For Si4GeSnN8 (P1), the goal is a uniaxial stress of -5.420 GPa within 0.600 GPa, and GFN1-xTB calculations in tblite are used to find the strain along [100] under uniaxial stress that achieves it. Runs were possible at -2.4, -1.2, +1.2 and +2.4 % and at no other settings, which limits the question to these points.

We begin at -1.2 %, which yields -2.798 GPa. The value so far was too high. Because more stretching needs more tensile stress, the next run used -2.4 %, which gave -5.598 GPa. The value is therefore acceptable, and the search concludes after two runs in total. An interpolation between the runs places an exact value of -5.420 GPa at roughly -2.32 %.